The aim is to find the biaxial strain in the (100) plane that brings the volume per atom of PdPt3Si4 (Pm) to 15.25 Å³, to within 0.02 Å³. Calculations use SevenNet-0 in SevenNet 0.13.0. We can run at -1.2, 0, +1.2 and +2.4 % only.

We start at +2.4 % and obtain 15.61 Å³.

So far the result is too high. Given that stretching a crystal usually gives it more volume, 0 % is the natural next step, and it gives 15.34 Å³.

Linearly, the last two runs point to about −0.8 %. Running at −1.2 %, the nearest available, yields 15.24 Å³.

Since this falls within the tolerance, no further run is needed.